For Cd3TeSe2 (P3m1), the volume per atom depends on the biaxial strain in the (0001) plane. Using bond-order in LAMMPS, we search for the biaxial strain in the (0001) plane that gives 30.271 Å³, within 0.050 Å³. Consider only 0, +1, +2 and +3 %, since runs at any other setting are not possible here.

The run at 0 % returns 29.547 Å³. With the value too low, the next setting is chosen on the side indicated by the fact that stretching a crystal usually gives it more volume. This is +1 %, and the result is 29.908 Å³.

A straight line through the last two runs reaches the target at about +2.0 %. The nearest available setting is +2 %, which gives 30.269 Å³. This meets the target of 30.271 Å³ within the tolerance. The search ends after three runs.

All runs are tabulated below in the order performed.

```
strain (%)  volume per atom (Å³)
0                         29.547
1                         29.908
2                         30.269
```